Among 13 crystals of three elements, I searched for one whose formation energy equals −3.127 eV/atom to within 0.100 eV/atom, using LDA calculations in SIESTA 5.4.2, one candidate at a time.

The volume per atom of each candidate is known from earlier calculations and is listed below.

| candidate | volume per atom (Å³) |
|---|---|
| CdPbO3 (R-3) | 13.637 |
| CdZnS2 (P3m1) | 21.441 |
| Sb4Te3S3 (R3m) | 26.993 |
| TaNbSe5 (I4mm) | 38.282 |
| Ga3Sb2P (P3m1) | 25.397 |
| HfSnS4 (P-4m2) | 20.528 |
| SrCu2S2 (I4/mmm) | 16.744 |
| BSbP2 (P-4m2) | 17.704 |
| Mg5ZnO6 (P-6m2) | 10.916 |
| TaNbGe2 (R-3m) | 17.326 |
| LiTaO3 (R-3c) | 10.290 |
| CuPbSe2 (P4/mmm) | 22.288 |
| AlCuAg (P3m1) | 14.087 |

I picked the next candidate using a trend seen in earlier results for crystals of three elements, where those with a larger volume per atom mostly also have a higher formation energy.

The formation energy of CuPbSe2, the first candidate, is −0.020 eV/atom. Because this is too high, I picked LiTaO3 next, with a smaller volume per atom (10.290 Å³). The calculation yields −3.139 eV/atom. That is within the tolerance of the target, and I stopped the search at this crystal.